We next determine the biaxial strain in the (001) plane that gives Ti2MnFe (P4/mmm) a Fermi velocity of 3.20 ×10⁵ m/s, within 0.01 ×10⁵ m/s, through a series of LDA (VWN) calculations in FLEUR MaX-R8.1. The geometries used throughout were relaxed beforehand with PBE, a different method from the one used for the properties. Runs are available at 0, +0.75, +1.5 and +2.25 % and at no other settings.

At 0 %, the starting point, the result is 3.17 ×10⁵ m/s.
Because the first run was already at a limit of the range and came out too low, the remaining choices all fall on one side. +0.75 % was next in line and produced 3.20 ×10⁵ m/s.
This is within the tolerance of the target value, so the search ends here after two runs.